## Setting the band gap of AlGa2SbAs2 (P3m1) through the choice of strain along [11-20] under uniaxial stress

Target: a band gap of 1.25 eV for AlGa2SbAs2 (P3m1), give or take 0.01 eV. The setting to find is the strain along [11-20] under uniaxial stress. Calculations are done with PBE0+D3(BJ)-ATM in the unnamed plane-wave code. The geometries come from an earlier relaxation with r2SCAN, not from the method used for the values. The available settings are 0, +0.5, +1 and +1.5 %. There are no runs at any other setting.

We start at 0 %. That gives 1.29 eV. We started at one end of the settings and landed too high. So the search continues on the only side left, with +1 %, giving 1.21 eV. A straight line through the last two runs reaches the target at about +0.50 %. The nearest available setting is +0.5 %, which gives 1.25 eV. Inside the tolerance. The search finishes after three runs.